Let us find the biaxial strain in the (001) plane at which Zr2HfTiO8 (Cmm2) reaches a mean nearest-neighbour distance of 2.022 Å, to within 0.001 Å. We try settings one at a time, calculating each with SIESTA at the PBEsol level. Only the settings 0, +0.8, +1.6 and +2.4 % are open to us, so we work with these.

Our first try is at 0 %, and it comes out at 2.018 Å. With the result too low, we use a piece of physics: stretching a crystal usually moves its atoms apart. That puts the next setting at +1.6 %, and the calculation gives 2.027 Å.

From the last two results, a straight line suggests about +0.71 %. So we try +0.8 %, the nearest available setting. The result is 2.022 Å. That is within the tolerance of the target, so no further runs are needed.